This section finds the number of layers that gives ZrSeS (P3m1) a band gap of 1.40 eV, within 0.01 eV. All runs used HSE06@PBE as implemented in GPAW. The crystal structures had been relaxed beforehand with PBE+D3(BJ). Only 1, 2, 3 and 5 layers are available as settings for the runs.

A first calculation at 5 layers yields 1.28 eV. An extreme setting was tried first. It gave a value that was too low, which left settings on one side only. The second run, with 2 layers, gave 1.40 eV. The search stops here, since the result matches 1.40 eV within the tolerance.